Finding the pressure that gives Cd3Br4F2 (I4/mmm) a chosen lattice parameter a

Using PBE in VASP 6.6.1, I searched for the pressure at which Cd3Br4F2 (I4/mmm) has a lattice parameter a of 7.812 Å, with a tolerance of 0.020 Å. Only a fixed set of settings was available for the calculations, namely 0, 1.5, 3 and 4.5 GPa, so the answer has to be one of these.

The first run, at 0 GPa, gives 8.111 Å.

It is known that pressure usually shortens the lattice parameters. As the result up to this point was too high, this pointed towards 1.5 GPa, which gave 7.947 Å.

A linear estimate from the last two runs puts the target at roughly 2.7 GPa, so the next run was at 3 GPa, the closest setting available. It gives 7.821 Å.

Since this is within the tolerance, the search stopped at this point, having taken three runs.